**Which of the films with (100) faces has the required ionisation energy**

We look among 8 films with (100) faces for one with an ionisation energy of 4.651 eV, to within 0.040 eV. Each candidate is calculated separately with PBE in GPAW 26.7.0.

Previous calculations provide the band gap for every candidate:

```
candidate         crystal structure              film  band gap (eV)
ZrO2(100)                  I4_1/amd            10.1 Å          3.689
MgBe2Pb2S5(100)                C2/m            12.9 Å          0.856
Pb3TeSe2(100)                  Immm             4.5 Å          1.135
GeSn(100)                      Pmm2  11.0 Å, H-capped          0.297
Sr4Bi2O(100)                 I4/mmm            10.1 Å          0.159
Al2SeS(100)                  Pmn2_1            11.2 Å          1.223
Zn4CdTe4S(100)                 Imm2             6.5 Å          1.810
Sc2GeTe2Se2(100)               Imm2             8.5 Å          0.557
```

We rely on a trend seen earlier for films with (100) faces: where the band gap is larger, the ionisation energy is mostly higher as well. This helps decide which candidate comes next.

We start with Zn4CdTe4S(100). It gives 5.402 eV. Since the value is too high, the next choice is Pb3TeSe2(100), whose band gap of 1.135 eV is smaller. It yields 4.613 eV. That meets the requirement, and this crystal is the one the search was after. The search took two runs.